This record follows a search for the pressure that brings the mean nearest-neighbour distance of In3CuAg2Au9 (P3m1) to 2.6877 Å, within 0.0030 Å. All runs used PBE in VASP. Calculations are available only at the following settings: 0, 2, 4, 6 and 8 GPa.

A first calculation at 0 GPa yields 2.7367 Å. The value so far is too high. Since pressure usually brings the atoms closer together, the next run moves to 2 GPa, which gives 2.7186 Å. A straight line through the two latest points meets the target at roughly 5.4 GPa, so the next run is at the nearest available setting, 6 GPa. It yields 2.6881 Å. That is close enough to the target of 2.6877 Å, and the search ends after three runs.